The task here is to find the biaxial strain in the (001) plane at which GaBAs2 (P-4m2) has a minimum direct gap of 0.973 eV, allowing 0.004 eV either way. The calculations use r2SCAN in GPAW 26.7.0. I can only run the calculation at the following settings: -2.4, -1.2, 0, +1.2 and +2.4 %.

I start with a run at 0 % and obtain 0.962 eV. That is too low, and a single run does not tell me which way to go, so I make a second run at +1.2 %. It gives 0.913 eV. The value moved away from the target. Going the other way, to -1.2 %, I get 0.966 eV. I am moving the right way but have not arrived yet. The next run, at -2.4 %, gives 0.976 eV. This result lies within the tolerance of the target value, so no further run is needed.